Calculations with PET-OMAD-S in UPET search 11 crystals of space group Immm for a linear thermal expansion coefficient at 300 K of 8.16 ×10⁻⁶/K, within 0.40 ×10⁻⁶/K, one candidate at a time.

The table below collects the shear modulus of every candidate, taken from earlier calculations.

```
candidate  shear modulus (GPa)
NbPt2                   105.44
SiSn3O8                  91.58
Si3GeO8                 185.23
NiW2B2                  192.42
Al8RuOs3                115.27
Ca2AgPd2                 24.82
VPd2                     88.68
WGe3O8                  117.75
TaPd2                    78.95
Mg5Se4S                  43.51
CoW2B2                  202.62
```

The choice follows a trend from earlier results for crystals of space group Immm: those with a higher shear modulus mostly have a smaller linear thermal expansion coefficient at 300 K.

The first candidate is Ca2AgPd2, and its linear thermal expansion coefficient at 300 K is 14.27 ×10⁻⁶/K.

The value lies above the target, and Al8RuOs3, with a higher shear modulus of 115.27 GPa, comes next. The calculation yields 8.12 ×10⁻⁶/K.

The search ends with Al8RuOs3, whose value of 8.12 ×10⁻⁶/K meets the target after two runs.